Determination of the strain along [1-100] under uniaxial stress that yields a prescribed transverse strain in SiC (R3m)

The aim is a transverse strain of -0.15 % for SiC (R3m), with a tolerance of 0.02 %. The required strain along [1-100] under uniaxial stress is located by a series of Tersoff calculations in LAMMPS. The settings considered here are restricted to -1, -0.5, +0.5 and +1 %.

The first run, at -0.5 %, yields 0.08 %. It is known that a crystal that is stretched in one direction usually shrinks across it. With the current value too high, the calculation was therefore repeated at +1 %, which yielded -0.16 %. The result is therefore sufficiently close to the target of -0.15 %, and no further runs were needed. By interpolation between the runs, the target of exactly -0.15 % is placed at about +0.938 %.